The target is a density of 7.172 g/cm³, with a tolerance of 0.200 g/cm³. There are 13 crystals of space group R-3 to choose from. We calculate them one at a time, with r2SCAN in the unnamed plane-wave code.

We already know the mean atomic mass of each candidate. They are shown in the table below.

```
candidate  mean atomic mass (u)
Pd2Te3                      119
GaInO3                       47
Y3Ag4                       100
LiTaO3                       47
CrFeO3                       31
Li2TaPO6                     32
NiAuF6                       46
AlCuC2O6                     21
AlBiO3                       57
MgTiSe3                      62
ScAlO3                       24
La2O3                        65
Pt2Bi3Sb                    190
```

The mean atomic mass is a good guide here. For crystals of space group R-3, earlier results show that a higher mean atomic mass mostly means a higher density. We choose candidates with this in mind.

1. Let us begin with CrFeO3. Its density is 5.260 g/cm³.
2. The target is higher than this. We move to a crystal with a higher mean atomic mass. That is La2O3, at 65 u. The result is 5.730 g/cm³.
3. This result is too low. So we pick a crystal with a higher mean atomic mass. We choose Pd2Te3, whose mean atomic mass is 119 u. It gives 8.065 g/cm³.
4. A linear estimate from the last two results places the target near a mean atomic mass of 98 u. The closest remaining candidate is Y3Ag4, at 100 u, giving 7.185 g/cm³.

Here we have found the crystal we were looking for. No more candidates need checking.